Exercise: which of 10 films with (001) faces has an ionisation energy of 4.7 eV, within 0.1 eV? The ionisation energy is calculated with PBE in VASP, one candidate at a time. From earlier calculations, each candidate has a known band gap. The table gives them.

| candidate | crystal structure | film | band gap (eV) |
|---|---|---|---|
| LaNbO4(001) | I4_1/a | 14.7 Å | 3.929 |
| Na3AsS4(001) | P-42_1c | 18.0 Å | 1.673 |
| Li2HIO(001) | Pnma | 9.9 Å | 3.730 |
| Ge(001) | diamond | 11.5 Å, H-capped | 0.725 |
| MgF2(001) | rutile | 9.3 Å | 6.039 |
| MgTiN2(001) | Pnma | 3.6 Å | 1.955 |
| Si(001) | Ia-3 | 10.0 Å, H-capped | 0.406 |
| ScAlO3(001) | Pnma | 7.5 Å | 3.621 |
| CdSnO3(001) | Pnma | 11.1 Å | 0.613 |
| YSc4N5(001) | I4/m | 9.2 Å | 0.168 |

Among films with (001) faces, a larger band gap mostly goes with a higher ionisation energy. This is known from earlier results, and it guides our choice.

The first candidate is MgF2(001). Its ionisation energy comes out as 8.0 eV.

The result lies above the target. So we turn to Na3AsS4(001), which has a smaller band gap of 1.673 eV. Its value is 5.9 eV.

Too high. We move to a smaller band gap and choose Si(001) (0.406 eV). This gives 4.3 eV.

A straight line through the last two results puts the target at a band gap of about 0.723 eV. Of the crystals left, Ge(001) comes nearest, with 0.725 eV. It gives 4.7 eV.

This crystal is the one we were looking for.